For CoSi2 (fluorite), we vary the share of Si replaced by Ge and calculate the lattice parameter a with PBEsol in VASP 6.6.1 until it meets 5.52 Å, within 0.01 Å. For this question, the workflow performs runs at 0, 25, 50, 75 and 100 % and at no intermediate setting.

A first run at 100 % returns 5.59 Å.

The first run uses a setting at the end of the available range and gives a value that is too high. Only settings on one side remain, so the next run uses 75 %, which gives 5.52 Å. This value falls within the tolerance, and the search concludes.